Among 8 elemental crystals, we searched for one with a Drude plasma energy of 8.9 eV, within 0.2 eV, calculating one candidate at a time with FLEUR at the LDA level. Structural relaxation preceded these calculations and was done with PBEsol. The Fermi velocity of each candidate is known from earlier calculations and is listed in the following table.

| candidate | structure | mean Fermi velocity (×10⁵ m/s) |
|---|---|---|
| Mo | bcc | 8.03 |
| Zr | fcc | 5.09 |
| Re | bcc | 7.61 |
| Pt | fcc | 4.36 |
| Ti | fcc | 3.61 |
| In | fcc | 14.40 |
| Re | hcp | 5.65 |
| Ag | fcc | 14.18 |

The choice among the candidates is guided by earlier results for elemental crystals, in which a higher Fermi velocity mostly came with a higher Drude plasma energy.

For the first candidate, Ti, the calculation gives 6.1 eV. The value lies below the target, and the next candidate, Mo, has a higher Fermi velocity of 8.03 ×10⁵ m/s. It yields 8.9 eV. The search therefore ends with this crystal, which is the one that was sought.